### Screening of crystals that contain sulfur for a set minimum direct gap

Which of 12 crystals that contain sulfur has a minimum direct gap of 1.095 eV, within 0.040 eV? The minimum direct gap is calculated with rev-vdW-DF2 in Quantum ESPRESSO, one candidate at a time. The table below lists the volume per atom of each candidate, taken from earlier calculations.

```
candidate     structure  volume per atom (Å³)
WMo3S8             Pmm2                  17.9
HfPtS4            P-3m1                  20.6
W3MoS8            P-6m2                  18.0
Ge2Sn2TeSeS2         Pm                  25.9
Sb2S3              Pnma                  24.5
Mo2Se3S          Pmn2_1                  19.9
BePb4Se4S          I4mm                  26.8
WMo3S8             Imm2                  17.9
H2S              P4_2nm                  14.5
GaS            P6_3/mmc                  21.8
GeSnSeS          Pmn2_1                  24.0
TiSn3Se5S3         P3m1                  24.2
```

The choice is guided by earlier results for crystals that contain sulfur: those with a larger volume per atom mostly have a smaller minimum direct gap.

For the first candidate, W3MoS8, the result is 1.476 eV.

Mo2Se3S follows, as its volume per atom of 19.9 Å³ is larger and the last result was too high. The result is 1.176 eV.

Drawing a straight line through the last two results points to a volume per atom of about 20.4 Å³. HfPtS4, with 20.6 Å³, is nearest among those left and gives 1.251 eV.

HfPtS4 moved the result away from the target. Volume per atom is evidently not the only factor, and the search continues. GaS follows, as its volume per atom of 21.8 Å³ is larger and the last result was too high. The result is 1.456 eV.

With GaS, the result moved away from the target, against expectation from volume per atom. Other factors play a part, and the search goes on. Since the result is too high, GeSnSeS is chosen for its larger volume per atom (24.0 Å³). It gives 1.084 eV.

This is within the tolerance of the target, so this crystal is the one sought.